## The surface energy of films that contain caesium: a screening study

Calculations with MACE-MPA-0+D3(BJ) in MACE 0.3.16 are made one candidate at a time to find which of 10 films that contain caesium has a surface energy of 0.180 J/m², within 0.007 J/m². Previously calculated values of mean nearest-neighbour distance are as follows.

```
candidate          crystal structure    film  mean nearest-neighbour distance (Å)
CsNiCl3(11-20)              P6_3/mmc  10.6 Å                                2.599
Cs2Pt3Se2S2(110)                Fmm2  11.2 Å                                2.619
CsCSN(100)                      Pnma   7.9 Å                                1.769
Cs3I2Br(100)                    Cmmm   9.4 Å                                3.796
CsLi2Cl3(110)                   Cmcm  14.6 Å                                2.507
CsTlICl(110)                    P4mm  13.7 Å                                3.182
CsCuO(100)                      Cmcm   5.9 Å                                2.171
Cs2CdF4(001)                  I4/mmm  14.9 Å                                2.488
Cs2GeI6(111)                   Fm-3m  13.1 Å                                3.065
Cs2ScCoBr6(10-10)              P-3m1  13.1 Å                                2.850
```

The choice of candidates follows a trend seen in earlier results for films that contain caesium, where a larger mean nearest-neighbour distance mostly goes with a lower surface energy. For CsNiCl3(11-20), the first candidate, the surface energy comes out as 0.342 J/m². Since the value exceeds the target, a crystal with a larger mean nearest-neighbour distance is chosen next. This is Cs2GeI6(111), at 3.065 Å, which gives 0.146 J/m². A linear estimate based on the last two results points to a mean nearest-neighbour distance of about 2.984 Å, and Cs2ScCoBr6(10-10), the nearest remaining candidate at 2.850 Å, yields 0.192 J/m². Outcome of the screening: no match. Expected range of mean nearest-neighbour distance, from the results and the search rule: 2.850 Å to 3.065 Å. Untried candidates in that range: none. Closest computed value: 0.192 J/m², for Cs2ScCoBr6(10-10).